## Finding one of the crystals that contain nitrogen with the wanted effective hole mass

We have been working through 12 crystals that contain nitrogen to find one with an effective hole mass of 1.9 mₑ, within 0.1 mₑ, by calculating the effective hole mass of each candidate in turn with PBE in VASP.

The table below lists the band gap of the candidates, taken from calculations carried out earlier.

| candidate | band gap (eV) |
|---|---|
| Y2ScAlN4 (R-3m) | 0.3 |
| BaSrZn2N2F2 (P2_1/m) | 1.4 |
| TiCdSbN (P3m1) | 0.4 |
| Hf5SiN8 (F-43m) | 1.1 |
| TiGeN2O (Cc) | 2.5 |
| GaInN2 (Pmn2_1) | 0.3 |
| Sc5In2N7 (C2/m) | 0.7 |
| Sc3AlIn2N6 (P3m1) | 1.5 |
| Al8P7N (R3m) | 0.8 |
| AlGa2AsPN (C222_1) | 0.7 |
| HfGePb2N4 (Cm) | 1.8 |
| Sc3GaIn2N6 (C2/m) | 0.4 |

Within crystals that contain nitrogen, earlier results show the band gap and the effective hole mass rising together for the most part, with a larger band gap mostly meaning a larger effective hole mass, and this informed the order of the search.

For Y2ScAlN4, the first candidate, the effective hole mass turned out to be 0.4 mₑ. This is too low, so we turned next to a crystal with a larger band gap, namely TiGeN2O, whose band gap is 2.5 eV. It gave 2.0 mₑ. With this result the sought crystal had been found, and no further candidates were examined.